### A crystal with a chosen minimum direct gap, picked from crystals of space group Cm

Question: which of 11 crystals of space group Cm has a minimum direct gap of 1.143 eV, within 0.100 eV? The minimum direct gap is calculated with HSE06 in VASP, one candidate at a time. Relaxation of the structures was done earlier, with PBE+D3(BJ).

The mean atomic mass is known for all candidates and is given here.

```
candidate	mean atomic mass (u)
Sb4Te3S3	96.60
AlAuBr2Cl2	75.78
AlCuBr2Cl2	53.54
WMoSe3S	91.46
Sn4Se3S5	72.67
LiAlBr2Cl2	44.10
Ga5InTe6	102.42
AlAgBr2Cl2	60.93
ScSbTe2Se	100.18
ZrHfSe2S2	81.96
In6TeSe2S3	89.22
```

For crystals of space group Cm, earlier results indicate that the minimum direct gap is mostly smaller where the mean atomic mass is higher. The search uses this to decide which candidate to try.

The search starts with Sb4Te3S3. The result is 0.723 eV. That is too low. So the next candidate has a lower mean atomic mass: In6TeSe2S3, with 89.22 u. It gives 1.141 eV. This is the one that was looked for, with the target of 1.143 eV met.